Which of 10 crystals that contain manganese has a maximum atomic spin moment of 2.725 μB, within 0.080 μB? The maximum atomic spin moment is calculated with PBE in GPAW with local orbitals, one candidate at a time. Earlier calculations provide the density of states near the Fermi level listed below for each candidate.

| candidate | structure | DOS within 0.2 eV of the Fermi level (states/eV per atom) |
|---|---|---|
| Mn2BeSeS2 | P3m1 | 0.29 |
| MnGaCo2 | Heusler | 0.58 |
| MnIrBi2O6 | P4mm | 0.36 |
| MnFe6Co | P4/mmm | 0.87 |
| Mn3Zn2Tl | P4/mmm | 0.69 |
| MnSi | P2_13 | 0.62 |
| Mn2As | P4/nmm | 0.53 |
| Mn3Sn | P6_3/mmc | 0.88 |
| MnCu5 | P2/m | 0.45 |
| Mn4AlGaC4 | C2/m | 0.67 |

Among crystals that contain manganese, those with a higher density of states near the Fermi level have mostly had a smaller maximum atomic spin moment in earlier results, and the search uses this. MnSi is calculated first and gives 1.022 μB. The value lies below the target, so Mn2BeSeS2 is chosen for its lower density of states near the Fermi level, 0.29 states/eV per atom. It yields 4.213 μB. The last two results, joined by a straight line, suggest a density of states near the Fermi level of about 0.44 states/eV per atom. The nearest candidate still available is MnCu5 at 0.45 states/eV per atom. It gives 3.321 μB. Drawing a straight line through the two most recent results points to a density of states near the Fermi level of roughly 0.56 states/eV per atom. Among the candidates left, MnGaCo2 lies closest, at 0.58 states/eV per atom, and its calculation returned 2.670 μB. This meets the target within the tolerance, so the search ends here with this crystal.